We sought the isotropic strain at which the pressure of BN (wurtzite) reaches −12.7 GPa, within 1.0 GPa, using PBEsol calculations in the unnamed code. Within this study, runs can be made at +0.6, +1.2, +1.8, +2.4 and +3 % and at no other setting.

The first run, at +1.8 %, gives −18.7 GPa. At this stage the result was too low. It is known that compressing the lattice raises the pressure, so +0.6 % was chosen next, giving −6.7 GPa.

The linear estimate from the last two runs is about +1.20 %. Choosing the nearest setting, +1.2 %, gives −12.9 GPa. No further settings were tried, as this value falls within the tolerance. The search thus required three runs.